Screening crystals of two elements for a target Fermi velocity

Which of 12 crystals of two elements has a Fermi velocity of 13.6 ×10⁵ m/s, within 0.4 ×10⁵ m/s? Candidates are calculated one at a time with PBEsol in VASP 6.6.1. The volume per atom of every candidate is known from earlier calculations and is listed below.

| candidate | volume per atom (Å³) |
|---|---|
| CoPd (P-3m1) | 12.7 |
| ZrAu (P4/nmm) | 19.3 |
| ZrV2 (I4/mmm) | 16.0 |
| PtRu (CsCl type) | 14.5 |
| NbP (NiAs type) | 15.7 |
| TaZn3 (Cu3Au type) | 14.5 |
| MgAl2 (CdI2 type) | 18.1 |
| AsTe (rock salt) | 25.0 |
| CoCu3 (Imm2) | 11.1 |
| GaIn2 (I4/mmm) | 23.0 |
| TaGa (P6_3/mmc) | 21.5 |
| ThPb (I4_1/amd) | 29.4 |

Within crystals of two elements, candidates with a larger volume per atom have mostly shown a higher Fermi velocity in earlier results, which directs the selection.

The search starts with CoCu3, whose Fermi velocity comes out as 3.0 ×10⁵ m/s.

Since the value is too low, the next candidate is GaIn2, whose volume per atom is larger (23.0 Å³). Result: 11.4 ×10⁵ m/s.

From a straight line through the last two runs, the target lies near a volume per atom of 26.1 Å³. AsTe (25.0 Å³) is nearest among the rest and gives 15.2 ×10⁵ m/s.

The search ended without a match. Based on the results so far and the search rule, the wanted crystal should have a volume per atom between 23.0 Å³ and 25.0 Å³, but no untried candidate falls in that range. The closest result was that of AsTe, at 15.2 ×10⁵ m/s.